At which pressure does the lattice parameter a of AuTe2Cl (Cmcm) come to 4.0958 Å, to within 0.0020 Å? This is answered here by PET-OMat-S calculations using UPET. Runs are limited to the following settings: 0, 0.5, 1, 1.5 and 2 GPa.

The initial run is carried out at 0 GPa and gives 4.1035 Å. A value that is too high has been obtained up to this point. Given that pressure usually shortens the lattice parameters, the next run is made at 0.5 GPa. The result is 4.0954 Å.

Agreement with the target within the tolerance is reached, and the search is closed, two runs having been made. Interpolation between the calculated points places exactly 4.0958 Å at roughly 0.475 GPa.